Goal: find which of 10 crystals that contain sodium comes to a band gap of 2.96 eV, within 0.20 eV. I ran PBE in GPAW, one candidate after another. The crystal structures were relaxed with PBEsol before these calculations.

I had the mean atomic mass for every candidate beforehand. Here it is:

<table>
<tr><th>candidate</th><th>mean atomic mass (u)</th></tr>
<tr><td>Na2TeO3 (P321)</td><td>36.9</td></tr>
<tr><td>Na3ClF2 (C2/c)</td><td>23.7</td></tr>
<tr><td>Na2Ge2Br3Cl3 (P-4m2)</td><td>53.7</td></tr>
<tr><td>NaMgF3 (cubic perovskite)</td><td>20.9</td></tr>
<tr><td>NaCo2AgO4 (C2/m)</td><td>39.1</td></tr>
<tr><td>K3NaS2O8 (P-3m1)</td><td>23.7</td></tr>
<tr><td>Na2MoSnO6 (R-3)</td><td>35.7</td></tr>
<tr><td>NaMnO2 (P-1)</td><td>27.5</td></tr>
<tr><td>NaLaHf2O6 (Amm2)</td><td>61.5</td></tr>
<tr><td>K3NaCr2O8 (P-3m1)</td><td>26.6</td></tr>
</table>

The choice follows a trend seen earlier among crystals that contain sodium, where a higher mean atomic mass mostly goes with a smaller band gap.

For NaCo2AgO4, the first one I calculated, the band gap is 0.53 eV.

Too low. I moved to Na3ClF2, whose mean atomic mass is lower at 23.7 u, and got 5.05 eV.

Linear estimate: mean atomic mass of about 30.8 u. Nearest candidate left: NaMnO2 (27.5 u), result 1.38 eV.

From a linear estimate over the last two runs, the mean atomic mass should be about 25.9 u. The closest remaining candidate is K3NaCr2O8 at 26.6 u, which gives 2.97 eV.

This is the crystal I was looking for, so the search ends here.